Here the pressure is varied until the lattice parameter a of YAlInN3 (Imm2) comes to 3.170 Å, allowing 0.003 Å either way. Each run is an r2SCAN calculation in GPAW. The set of settings is fixed at 0, 4, 8 and 16 GPa, and runs outside that set are not possible.

I started at 8 GPa, which gives 3.152 Å. The value so far is too low. Since pressure usually shortens the lattice parameters, the next setting to try is 4 GPa, which gives 3.170 Å. That falls within the tolerance around the target, which ends the search.